The search covers 14 silicon-doped crystals. Target: a maximum gap near the Fermi level of 4.3 eV, within 0.1 eV. Each candidate is calculated in turn, with PBEsol in VASP.

Known values of the distance to the site's neighbours, from earlier calculations, are as follows:

```json
[
  {"candidate": "MgAlInO4", "crystal structure": "R3m", "defect": "Si-doped, cell of 28 atoms", "mean distance to neighbours (Å)": 1.7716},
  {"candidate": "NaInSe2", "crystal structure": "R-3m", "defect": "Si-doped, cell of 28 atoms", "mean distance to neighbours (Å)": 2.5718},
  {"candidate": "GaAl3N4", "crystal structure": "Cm", "defect": "Si-doped, cell of 32 atoms", "mean distance to neighbours (Å)": 1.7850},
  {"candidate": "Sc2AlIn3N6", "crystal structure": "Pm", "defect": "Si-doped, cell of 24 atoms", "mean distance to neighbours (Å)": 2.1685},
  {"candidate": "GaIn3P4", "crystal structure": "P-43m", "defect": "Si-doped, cell of 32 atoms", "mean distance to neighbours (Å)": 2.5021},
  {"candidate": "ScGaIn2O6", "crystal structure": "R3", "defect": "Si-doped, cell of 40 atoms", "mean distance to neighbours (Å)": 1.8433},
  {"candidate": "AlN", "crystal structure": "zinc blende", "defect": "Si-doped, cell of 32 atoms", "mean distance to neighbours (Å)": 2.2649},
  {"candidate": "Al5Ga2As7", "crystal structure": "C2", "defect": "Si-doped, cell of 28 atoms", "mean distance to neighbours (Å)": 2.4064},
  {"candidate": "AlInP2", "crystal structure": "P3m1", "defect": "Si-doped, cell of 36 atoms", "mean distance to neighbours (Å)": 2.4928},
  {"candidate": "Li2AlGaO4", "crystal structure": "C2/m", "defect": "Si-doped, cell of 32 atoms", "mean distance to neighbours (Å)": 1.8252},
  {"candidate": "Al2GaAsP2", "crystal structure": "Imm2", "defect": "Si-doped, cell of 30 atoms", "mean distance to neighbours (Å)": 2.3284},
  {"candidate": "AlGa3P4", "crystal structure": "Pmm2", "defect": "Si-doped, cell of 32 atoms", "mean distance to neighbours (Å)": 2.2760},
  {"candidate": "Na2MgC2O6", "crystal structure": "R-3", "defect": "Si-doped, cell of 44 atoms", "mean distance to neighbours (Å)": 1.5733},
  {"candidate": "GaBO3", "crystal structure": "R-3c", "defect": "Si-doped, cell of 40 atoms", "mean distance to neighbours (Å)": 1.6741}
]
```

Earlier results for silicon-doped crystals show a trend. Those with a larger distance to the site's neighbours mostly have a smaller maximum gap near the Fermi level. This guides the choice.

Si-doped ScGaIn2O6 is calculated first. It gives 2.2 eV. That is too low. The next candidate has a smaller distance to the site's neighbours: Si-doped Na2MgC2O6, at 1.5733 Å. It gives 4.3 eV. This is the crystal that was looked for. The search took two runs.